Using Quantum ESPRESSO 7.5 with PBE, the Fermi velocity is calculated for candidates from 10 crystals of space group Pmm2 that contain copper, one at a time, until one reaches 2.56 ×10⁵ m/s within 0.06 ×10⁵ m/s. The candidates and their volume per atom, as obtained in earlier calculations, are tabulated below.

```json
[
  {"candidate": "TiNbCu2", "volume per atom (Å³)": 14.9},
  {"candidate": "CoNiCuIr", "volume per atom (Å³)": 12.2},
  {"candidate": "TiCu2W", "volume per atom (Å³)": 14.3},
  {"candidate": "MgCuPI", "volume per atom (Å³)": 26.3},
  {"candidate": "MnCoCuPd", "volume per atom (Å³)": 13.2},
  {"candidate": "CoNiCu2", "volume per atom (Å³)": 11.4},
  {"candidate": "MgCuPBr", "volume per atom (Å³)": 24.2},
  {"candidate": "NiCuIrRu", "volume per atom (Å³)": 12.9},
  {"candidate": "TiVCu2", "volume per atom (Å³)": 13.5},
  {"candidate": "MgCuPCl", "volume per atom (Å³)": 22.7}
]
```

The choice is guided by earlier results for crystals of space group Pmm2 that contain copper, in which a larger volume per atom usually accompanies a higher Fermi velocity.

The search starts with MnCoCuPd, which gives 3.03 ×10⁵ m/s.

This is too high, so a crystal with a smaller volume per atom comes next: CoNiCu2, whose volume per atom is 11.4 Å³. It gives 2.52 ×10⁵ m/s.

This meets the target of 2.56 ×10⁵ m/s to within tolerance, and the search among the crystals ends.